This search looks for the number of layers that brings the ionisation energy of WSe2 (P6_3/mmc) to 5.015 eV. A deviation of up to 0.010 eV is accepted. All runs use HSE06@PBE in GPAW 26.7.0. The atomic positions and cell shapes were taken from a prior rev-vdW-DF2 relaxation. Calculations could be carried out at 1, 2, 3 and 5 layers and at no other settings.

At 1 layer, the calculation yields 5.301 eV. Since the first setting lies at one end of the range, a result that is too high leaves only one side open. The search moves to 3 layers. This run gives 5.073 eV. The last step went the right way but not far enough. The next run is at 5 layers, further on. It gives 5.016 eV. This value meets the target of 5.015 eV within the tolerance. The search is complete.

All runs are collected in the following table. They appear in the order in which they were carried out.

```
layers  ionisation energy (eV)
1                        5.301
3                        5.073
5                        5.016
```